### Selecting from crystals with the zinc-blende structure by band gap

The target is a band gap of 3.386 eV, within 0.100 eV, among 9 crystals with the zinc-blende structure. Each candidate is calculated separately with PBE+SOC in Elk. All structures had first been relaxed, using PBE. For all candidates the mean atomic mass is known beforehand:

| candidate | mean atomic mass (u) |
|---|---|
| TaGe | 127 |
| MgS | 28 |
| InP | 73 |
| GaSb | 96 |
| MgO | 20 |
| TiGe | 60 |
| NbC | 52 |
| MgSe | 52 |
| BP | 21 |

The choice is guided by earlier results for crystals with the zinc-blende structure: where the mean atomic mass is higher, values of band gap are mostly lower.

The first result, for MgSe, is 2.409 eV.

The value is too low, so MgS is tried next for its lower mean atomic mass of 28 u. It gives 3.337 eV.

That meets the target of 3.386 eV, and the search stops after two runs.